Which strain along [11-20] under uniaxial stress gives Mo2Te3Se (P3m1) a volume per atom of 23.26 Å³, within 0.02 Å³, is the question here, and calculations with PBE+D3(BJ) in the unnamed plane-wave code settle it. Runs are available at -1, 0, +1 and +2 % and at no other settings.

Starting at 0 %, we find 22.99 Å³. The value so far is too low. Since stretching a crystal usually gives it more volume, the search moves to +1 %, which gives 23.13 Å³. A straight line through the last two runs reaches the target at about +1.9 %. The nearest available setting is +2 %, and it gives 23.26 Å³. This is within the tolerance of the target value, so the search ends.

The next table sets out each of these runs in the order in which they were performed.

| strain (%) | volume per atom (Å³) |
|---|---|
| 0 | 22.99 |
| 1 | 23.13 |
| 2 | 23.26 |